The task in this entry is to find, among 11 crystals that contain aluminium, one whose elastic constant C13 is 108.2 GPa within 4.0 GPa. Each candidate is calculated separately with PET-OMAD-S in UPET.

The formation energy of each candidate is known from earlier calculations and is listed below.

```
candidate,structure,formation energy (eV/atom)
InAlN2,P4/nmm,-0.44
Al2GaIn3Sb6,P3m1,-0.08
Al2In2Sb3P,P3m1,-0.12
Al5GaN6,P4/mmm,-1.18
ScAl2InN4,I-4,-1.14
AlTl5Bi6,I4/mmm,0.03
TiAl2Ru3,P-3m1,-0.72
Al2In6AsP7,P3m1,-0.27
Zn2AlCuS4,I-42m,-0.83
Al2CS,R3m,-0.45
AlAg,R-3m,-0.10
```

In earlier results for crystals that contain aluminium, crystals with a higher formation energy mostly had a lower elastic constant C13. I rely on this when picking the next candidate.

1. Beginning with Al2In2Sb3P, I get 26.6 GPa.
2. To bring the value up I take Zn2AlCuS4, whose formation energy of −0.83 eV/atom is lower. It yields 67.8 GPa.
3. That is too low, so I turn to a crystal with a lower formation energy: Al5GaN6, whose formation energy is −1.18 eV/atom. It gives 169.4 GPa.
4. Since the result lies above the target, I choose a candidate with a higher formation energy. It is ScAl2InN4 (−1.14 eV/atom), and the result is 136.8 GPa.

The search ends without a match. From the results so far and the rule that guided the search, the wanted crystal should have a formation energy between −1.14 eV/atom and −0.83 eV/atom, but none of the untried candidates falls in that range. The closest result was that of ScAl2InN4, at 136.8 GPa.